Target density among crystals that contain hafnium

The 10 crystals that contain hafnium are searched for a density of 10.9 g/cm³, within 0.3 g/cm³, by calculating one candidate at a time with LDA in VASP. The candidates, with their known mean atomic mass:

| candidate | structure | mean atomic mass (u) |
|---|---|---|
| HfN | NiAs type | 96.25 |
| Hf3N2 | R-3m | 112.70 |
| SrHfO3 | Pnma | 62.82 |
| HfH3 | I4/mmm | 45.38 |
| HfB | NiAs type | 94.65 |
| HfN2 | rutile | 68.83 |
| Mg3Hf | Cu3Au type | 62.85 |
| HfOs | CsCl type | 184.36 |
| HfMo2 | cubic Laves | 123.46 |
| HfO2 | Pca2_1 | 70.16 |

The choice is guided by earlier results for crystals that contain hafnium: where the mean atomic mass is higher, the density is mostly higher as well. For HfMo2, the first candidate, the density is 11.9 g/cm³. Too high. Next is Hf3N2, whose mean atomic mass is lower at 112.70 u, giving 14.1 g/cm³. Contrary to the rule of thumb, the value for Hf3N2 departs from the target. Other factors than mean atomic mass matter, and the search goes on. Since the value is too high, the search moves to a lower mean atomic mass: HfO2 (70.16 u), giving 11.0 g/cm³. The value falls inside the tolerance, so the search stops with this crystal.